Which of 12 crystals of space group P-4m2 has a Young's modulus of 46.05 GPa, to within 6.00 GPa? We calculate the Young's modulus with MACE-MPA-0 in MACE, one candidate at a time. We already have the volume per atom for each candidate from previous calculations:

```
candidate	volume per atom (Å³)
Li4Cu2GeSb	14.59
Zr2AlBiTe2	23.90
In4SbAsP2	29.56
In2SbAs	32.84
AlGaIn2Sb4	32.83
MgZnCd2O4	14.50
Cd2TeSe	33.35
Zn3CdTe2O2	20.50
HfFeNi	14.06
Fe2Co3Ni3	11.25
Zr2GaBiTe2	23.95
Zr2InBiTe2	25.35
```

Among crystals of space group P-4m2, a larger volume per atom has mostly gone together with a lower Young's modulus in earlier results, and we use this to choose. Our first choice is AlGaIn2Sb4. Its Young's modulus is 53.68 GPa. To bring the value down, we pick Cd2TeSe, whose volume per atom of 33.35 Å³ is larger. This yields 34.02 GPa. Too low. The next candidate, In2SbAs, has a smaller volume per atom (32.84 Å³) and gives 48.57 GPa. This result is within the tolerance of the target value, so the search stops, having needed three runs.